**Minimum direct gap across crystals of three elements**

Among 14 crystals of three elements, I searched for one with a minimum direct gap of 3.865 eV, within 0.200 eV. The calculations used PBEsol in CP2K, one candidate per run. Earlier calculations give the mean nearest-neighbour distance of each candidate. Here they are:

```
candidate                  mean nearest-neighbour distance (Å)
Sr2PI (R-3m)                                              3.13
K2SiO3 (Cmc2_1)                                           1.98
RbClO3 (R3m)                                              1.84
Li2SiO3 (Cmc2_1)                                          1.73
Mg2TiO4 (spinel)                                          1.92
Ge2SiN4 (Pm)                                              1.80
HfSiC2 (R3m)                                              1.97
SiGeO4 (P-42_1m)                                          1.80
HfGeO3 (cubic perovskite)                                 2.19
NaNbS2 (P6_3/mmc)                                         2.58
Al2AsP (R3m)                                              2.41
SrMgCl4 (P4/mmm)                                          2.83
LaLuSe3 (C2/m)                                            2.78
ZrHfSe4 (Pc)                                              2.67
```

Earlier results for crystals of three elements show that those with a larger mean nearest-neighbour distance mostly have a smaller minimum direct gap. I used that to choose among the candidates.

I started with HfGeO3, which gives 1.823 eV.

The result is below the target. I moved to a crystal with a smaller mean nearest-neighbour distance, Li2SiO3 with 1.73 Å. It comes out at 5.430 eV.

The last two results, on a straight line, reach the target at a mean nearest-neighbour distance near 1.93 Å. Among the candidates left, Mg2TiO4 is nearest with 1.92 Å. It comes out at 4.487 eV.

A straight line through the last two points suggests a mean nearest-neighbour distance of about 2.05 Å. So I took K2SiO3, at 1.98 Å, the closest remaining match. That gives 3.865 eV.

So this is the crystal that meets 3.865 eV.